The biaxial strain in the (001) plane that gives Sr2MgWO6 (Fm-3m) a chosen minimum direct gap

For Sr2MgWO6 (Fm-3m), the aim is to locate the biaxial strain in the (001) plane at which the minimum direct gap equals 3.20 eV within 0.01 eV. The runs below were done with r2SCAN in VASP 6.6.1. Calculations for this entry are available only at 0, +1.2, +2.4 and +3.6 %.

Starting at 0 %, the calculation gives 3.34 eV. Too high at the extreme setting, so the next run moves inward. At +2.4 % the result is 3.24 eV. A linear estimate from the last two results puts the target near +3.4 %, so the next run is at +3.6 %, the closest setting available, and gives 3.20 eV. This meets the target of 3.20 eV within the tolerance, and the search is complete.